We look for a crystal with an effective electron mass of 0.488 mₑ, give or take 0.040 mₑ, among 13 crystals that contain germanium. The effective electron mass is computed for one candidate after another, with rev-vdW-DF2 in VASP 6.6.1.

The table below lists the band gap for each candidate, taken from earlier calculations.

| candidate | structure | band gap (eV) |
|---|---|---|
| La2GeI2 | R-3m | 0.362 |
| Zn2GeO3 | P3m1 | 0.700 |
| CdGe2Br6 | P-3m1 | 2.132 |
| Ge2Bi2Te5 | P-3m1 | 0.541 |
| Ge2H2O3 | R-3 | 4.241 |
| MgGeO3 | P4mm | 1.286 |
| Ge5O6 | P2_1/c | 2.148 |
| CdGeO2 | P4mm | 0.759 |
| Ge2Bi3SbTe8 | Pm | 0.439 |
| TiZn2GeO6 | R3 | 2.533 |
| Ge3SnSe4 | Cc | 0.670 |
| Ge4Se3S | Pc | 0.775 |
| Ge3SnI8 | P-6m2 | 1.196 |

To pick the next candidate, it helps that in earlier results for crystals that contain germanium, those with a larger band gap mostly had a larger effective electron mass. Our first calculation is for Ge4Se3S and gives 0.238 mₑ. That is too low, so a crystal with a larger band gap is next: MgGeO3, whose band gap is 1.286 eV. It gives 0.238 mₑ. Below the target. CdGe2Br6 has a larger band gap, 2.132 eV, and gives 0.339 mₑ. Too low a value calls for a larger band gap. The candidate TiZn2GeO6, with 2.533 eV, is calculated next and gives 1.544 mₑ. A straight line through the last two results puts the target at a band gap of about 2.182 eV. Of the candidates left, Ge5O6 comes nearest (2.148 eV), and it gives 0.510 mₑ. With that, the crystal we were after is found, after five runs.